We used the unnamed code with PBE to work out which share of P replaced by Sb gave GaInP2 (R3m) a volume per atom of 33.340 Å³, allowing 0.500 Å³ either way. Only the settings 0, 25, 50, 75 and 100 % are admissible for the calculations.

We opened with a run at 50 %. It returned 28.169 Å³. The value so far was too low. One point could not tell us the direction, so a second run at 100 % was needed, and it gave 33.321 Å³. That was within the tolerance, so we stopped there.